## Progress on finding the strain along [1-100] under uniaxial stress that gives GaN (wurtzite) the wanted density

We have been determining, by calculation with Stillinger-Weber in LAMMPS, which strain along [1-100] under uniaxial stress gives GaN (wurtzite) a density of 6.079 g/cm³ to within 0.004 g/cm³. The set of settings we were able to run comprises -1, 0, +1 and +2 % and nothing else.

The search opened with a run at 0 %, which gave 6.054 g/cm³.

The value obtained so far was too low, and since stretching a crystal usually lowers its density, the search moved to -1 %, which gave 6.082 g/cm³. That is close enough to the target of 6.079 g/cm³, and no further runs were needed.